Finding the biaxial strain in the (001) plane at which BaSrHf2O6 (Fm-3m) reaches a given density

The task is to determine at which biaxial strain in the (001) plane the density of BaSrHf2O6 (Fm-3m) comes to 8.284 g/cm³ within 0.020 g/cm³. Each run is a MACE-MPA-0+D3(BJ) calculation in MACE. We are restricted to the settings -3.6, -2.4, -1.2 and 0 %, and no other runs can be performed.

The first run, at −1.2 %, gives 8.007 g/cm³. At this stage the value is too low. It is known that stretching a crystal usually lowers its density, and so the setting −3.6 % should bring the value closer to the target. The run gives 8.296 g/cm³.

The result is within the tolerance of the target, so we stop here, having made two runs. To hit 8.284 g/cm³ exactly, interpolation between the runs suggests a setting of about −3.50 %.